Among 9 single layers, the aim is one with an ionisation energy of 5.250 eV, give or take 0.030 eV. The ionisation energy is calculated with HSE06 in VASP for one candidate after another. Before these calculations, the crystal structures had been relaxed with rVV10.

For every candidate, the band gap is known from previous calculations:

| candidate | band gap (eV) |
|---|---|
| GeS | 2.4 |
| BAs | 1.2 |
| WTe2 | 1.5 |
| HfIn2Se3 | 1.0 |
| BN | 5.7 |
| Sb4Se3S3 | 1.4 |
| SnS | 2.2 |
| Bi4Se3S3 | 1.7 |
| GeSnBi4Te8 | 1.1 |

Previous results offer a hint for single layers: where the band gap is larger, the ionisation energy is mostly higher too. First up is Sb4Se3S3, with a result of 5.610 eV. Since the value is above the target, HfIn2Se3 follows, its band gap of 1.0 eV being smaller. It returns 4.427 eV. The last two points suggest, along a straight line, a band gap near 1.3 eV. Among those left, BAs is closest at 1.2 eV, and its result is 5.235 eV. That matches the target of 5.250 eV, so this crystal is the one sought.